A cohesive energy of 2.796 eV/atom is wanted, within 0.060 eV/atom. The candidates are 9 crystals with the wurtzite structure. Each is calculated in turn, with Hartree-Fock in VASP. For the structures, an earlier relaxation with HSE06 was used.

The mean atomic mass of each candidate is available beforehand. It is shown here.

| candidate | mean atomic mass (u) |
|---|---|
| BP | 21 |
| ZnO | 41 |
| MgS | 28 |
| MgTe | 76 |
| MgO | 20 |
| SiGe | 50 |
| SiC | 20 |
| BAs | 43 |
| ZnS | 49 |

The choice is guided by earlier results for crystals with the wurtzite structure. In these, a higher mean atomic mass mostly went with a lower cohesive energy.

First, SiGe is calculated. The result is 2.552 eV/atom.

This is too low. So a crystal with a lower mean atomic mass is taken next: BAs, with 43 u. It gives 2.763 eV/atom.

With this crystal, the search is complete after two runs.